I want the biaxial strain in the (11-20) plane that brings the minimum direct gap of AlGaIn2O6 (R3) to 2.01 eV, within 0.01 eV, and I find it through PBEsol calculations in VASP 6.6.1. Calculations can be run at -0.75, 0, +0.75 and +1.5 %, but not at values in between or beyond these.

My first run is at 0 % and gives 2.15 eV.

The value is above the target. With a single run I cannot tell which direction lowers it, so I try +0.75 % next and get 2.08 eV.

From the last two runs, a linear estimate gives roughly +1.50 %. I use +1.5 %, as close as the settings allow, and get 2.02 eV.

The value is within the tolerance, which completes the search in three runs.